Search among crystals that contain iridium for a target density

Among 13 crystals that contain iridium, the search looks for a density of 10.2 g/cm³, allowing 0.4 g/cm³. Each candidate is calculated separately with PBE in CP2K 2026.2.

For each candidate, the mean atomic mass is known in advance. The table lists it.

| candidate | structure | mean atomic mass (u) |
|---|---|---|
| Al8Cu3Ir | C2 | 49.89 |
| PtIrSi2 | P2_1/m | 110.87 |
| LaIr2As2 | P4/nmm | 134.64 |
| TiIrSi4 | R-3m | 58.74 |
| Ir4Si3Ge | R3 | 115.72 |
| IrWO5 | Amm2 | 65.15 |
| CoIrSi4 | R-3m | 60.58 |
| Al3NiPtIr | P4mm | 87.82 |
| TaIr3 | Cu3Au type | 189.40 |
| Ir3MoO8 | C2/m | 66.72 |
| SrIr2 | cubic Laves | 157.35 |
| Ir2P | antifluorite | 138.47 |
| Ta3Ir3SiGe2 | P-6 | 143.65 |

The search is guided by earlier results for crystals that contain iridium, in which a higher mean atomic mass mostly came with a higher density.

The first candidate is LaIr2As2. Its density comes out as 11.7 g/cm³. Too high. A crystal with a lower mean atomic mass is chosen, Ir4Si3Ge (115.72 u), and gives 13.9 g/cm³. The result for Ir4Si3Ge moved away from the target, against the rule of thumb. The mean atomic mass alone does not decide the outcome. The search continues. Since the value is above the target, the search moves to a lower mean atomic mass. Ir3MoO8, at 66.72 u, yields 10.0 g/cm³. This matches 10.2 g/cm³ within the tolerance. The search ends here.